Which of 8 crystals of space group R3m that contain oxygen has a band gap of 7.2 eV, within 0.1 eV? We calculate the band gap one candidate at a time with G0W0@PBE in VASP. A relaxation with PBEsol provides the crystal structures used here. The mean atomic mass is known beforehand for every candidate, as the table shows.

| candidate | mean atomic mass (u) |
|---|---|
| ZrHfSn2O6 | 60.3 |
| KNO3 | 20.2 |
| Tl3SbO3 | 111.8 |
| ZrHfGe2O6 | 51.1 |
| Ga2O3 | 37.5 |
| ZrHfPb2O6 | 78.0 |
| PbTiO3 | 60.6 |
| Sc2O3 | 27.6 |

We let earlier results guide the choice: for crystals of space group R3m that contain oxygen, the band gap is mostly smaller where the mean atomic mass is higher.

PbTiO3 comes first. Its band gap is 3.9 eV.

That is too low, so we take a crystal with a lower mean atomic mass: Sc2O3, with 27.6 u. It gives 4.9 eV.

We need a lower mean atomic mass and take KNO3, with 20.2 u. It returns 7.2 eV.

The result satisfies the target 7.2 eV, so the search ends here. It takes three runs.